For MgO (P6_3/mmc), the change in volume per atom is to be brought to -5.3 %, within 0.3 %, by choosing the pressure. Calculations with LDA in SIESTA 5.4.2 at different settings settle the question. Here the available settings are 4, 8, 12 and 16 GPa, and results exist for no others.

We begin at 4 GPa and obtain -2.8 %. We started at one end of the available settings, and the value there is too high. Only the settings on the opposite side can help, so the next run uses 12 GPa and yields -7.3 %.

Drawing a straight line through the last two results, we expect the target near 8.4 GPa. We therefore run at 8 GPa, the closest available setting, and obtain -5.2 %. With this result inside the tolerance, the search is finished.